### Screening crystals that contain platinum by mean nearest-neighbour distance

Question: which of the 11 crystals that contain platinum reaches a mean nearest-neighbour distance of 2.49 Å, within 0.01 Å? It is answered by calculating one candidate at a time with PBEsol in VASP.

Known in advance is the mean atomic mass of every candidate:

```
candidate	structure	mean atomic mass (u)
Al3Pt4Ge	R3	116.7
Zn3Pt3Sn2	Pm	127.3
PtSn2	fluorite	144.2
Pt3Ir	P-6m2	194.4
Ag2Pt	CdI2 type	136.9
FePt2Mo	Pmmm	135.5
ScNiPtSi2	I4mm	71.0
CoNiPt	P4/nmm	104.2
PtB	Cmcm	102.9
HfPtSn	half-Heusler	164.1
CoNiPt	I4mm	104.2
```

Earlier results for crystals that contain platinum show that those with a higher mean atomic mass mostly have a larger mean nearest-neighbour distance. This guides the choice of the next candidate. The first candidate is FePt2Mo, with a mean nearest-neighbour distance of 2.65 Å. The result lies above the target, so Al3Pt4Ge, whose mean atomic mass is lower at 116.7 u, is tried. It gives 2.58 Å. The straight line through the last two points meets the target at a mean atomic mass near 92.5 u. The candidate closest to this is PtB (102.9 u): 2.00 Å. That is too low, so a crystal with a higher mean atomic mass comes next: CoNiPt (P4/nmm), with a mean atomic mass of 104.2 u. It gives 2.49 Å. This is the crystal that was looked for, so the search ends here.